### The pressure at which B2CS (R3m) reaches a target density

This section describes how I searched for the pressure at which the density of B2CS (R3m) equals 3.03 g/cm³ within 0.01 g/cm³, with calculations at the PET-OMat-S level in UPET. Only 0, 1.5, 3 and 4.5 GPa can be used as settings.

A first run at 3 GPa results in 3.07 g/cm³.
The value so far is too high. Since pressure raises the density, I moved to 1.5 GPa, which gave 3.03 g/cm³.
This is within the tolerance of the target, so I stopped the search here.